### Screening crystals of four elements by formation energy

Which of 16 crystals of four elements has a formation energy of -1.8446 eV/atom, within 0.1000 eV/atom? To find out, I calculated the formation energy with PBE in VASP for one candidate after another. Here are the candidates with their mean nearest-neighbour distance, as found in earlier calculations:

| candidate | structure | mean nearest-neighbour distance (Å) |
|---|---|---|
| Pt2RuMo3Si3 | P3m1 | 2.513 |
| Ba2AlSbO6 | P4/mmm | 2.157 |
| LaFeNO | P4/nmm | 2.151 |
| MnCoSb2As2 | Pm | 2.443 |
| Sn2Pb4Bi2O13 | Imm2 | 2.165 |
| Mg2ZnGeO4 | P4mm | 2.102 |
| Hf2InAgO6 | I-42m | 2.155 |
| CaLaGaO4 | I4mm | 2.094 |
| ZnInNiSn | P3m1 | 2.593 |
| HfIn2CdO6 | P-6m2 | 2.091 |
| YSc2AlO6 | R3 | 2.016 |
| CdAu2Pt2Ge | P-6m2 | 2.721 |
| Al2CuIrRu2 | P4/mmm | 2.587 |
| LiTiNiCu | P4mm | 2.545 |
| FeCo2NiB2 | Cm | 2.119 |
| CaCdCo4O8 | F-43m | 1.977 |

For crystals of four elements, the earlier data suggest a pattern: the mean nearest-neighbour distance and the formation energy mostly rise together. So when I needed a higher formation energy, I looked at candidates with a larger mean nearest-neighbour distance. I started with LaFeNO, whose formation energy came out as -1.4927 eV/atom. The result was above the target, so the next run was HfIn2CdO6, with its smaller mean nearest-neighbour distance of 2.091 Å. It gave -1.7946 eV/atom. That matches the target of -1.8446 eV/atom within the tolerance, which makes this crystal the one sought. The search took two runs.